**Search over strain along the line at right angles to a shortest lattice vector under uniaxial stress for a target mean nearest-neighbour distance in Nb2TeSe2S (single layer)**

The target is a mean nearest-neighbour distance of 2.5432 Å for Nb2TeSe2S (single layer), within 0.0006 Å. To find the strain along the line at right angles to a shortest lattice vector under uniaxial stress that gives it, runs with PBEsol in GPAW 26.7.0 were made. Runs are restricted to -1, 0, +1 and +2 %, and no intermediate settings can be computed.

Starting at +2 %, the calculation yields 2.5479 Å. It is known that stretching a crystal usually moves its atoms apart. As the current value is too high, the next setting is +1 %, and it gives 2.5449 Å.

Drawing a straight line through the last two results puts the target near +0.4 %, so the next run is at 0 %. It gives 2.5418 Å. No setting reaches the target. The results for the neighbouring settings 0 % and +1 % lie on either side of 2.5432 Å, but neither is within the tolerance. Closest is 0 %, at 2.5418 Å. A straight line between the two results crosses 2.5432 Å at about +0.5 %.